This section describes a search among 14 crystals of space group R-3m that contain hydrogen for a density of 4.4 g/cm³, within a tolerance of 0.3 g/cm³. Each candidate was calculated in turn with PBE as implemented in VASP.

The following table gives the known mean atomic mass of each candidate.

| candidate | mean atomic mass (u) |
|---|---|
| Sn3H2 | 71.6 |
| RbH2 | 29.2 |
| CdH2 | 38.1 |
| LiH2 | 3.0 |
| InH2F3 | 29.0 |
| KH2 | 13.7 |
| BaH4 | 28.3 |
| Hg2H3F | 70.5 |
| LiHF2 | 11.5 |
| SiTe4H | 89.9 |
| Zn2H3 | 26.8 |
| Li3Mg3H2 | 12.0 |
| NaH2 | 8.3 |
| TaH3Br2 | 57.3 |

Earlier results for crystals of space group R-3m that contain hydrogen show that those with a higher mean atomic mass mostly have a higher density. We use this to guide the choice of candidates.

1. Starting with KH2, we obtain a density of 1.3 g/cm³.
2. This is too low, so the next candidate should have a higher mean atomic mass. We chose CdH2, with a mean atomic mass of 38.1 u, which gives 4.6 g/cm³.

This crystal is the one we were looking for, and the search ends here.